### Target minimum direct gap for ScGaO3 (C2/m): search over strain along [100] under uniaxial stress

For ScGaO3 (C2/m), the strain along [100] under uniaxial stress giving a minimum direct gap of 3.52 eV within 0.01 eV is located by calculations with PBEsol in ABINIT. Calculations are available only at the following settings: -3, -2, -1 and 0 %.

At 0 %, the first run yields 3.43 eV. The first run used the extreme setting at one end of the available range, and its value was already too low. Only settings on one side of it could therefore raise the value, and the next run used −2 %, which gave 3.50 eV.

A linear estimate based on the last two runs points to about −2.6 %, and the nearest available setting, −3 %, yields 3.52 eV. This is within the tolerance, and the search was stopped after three runs.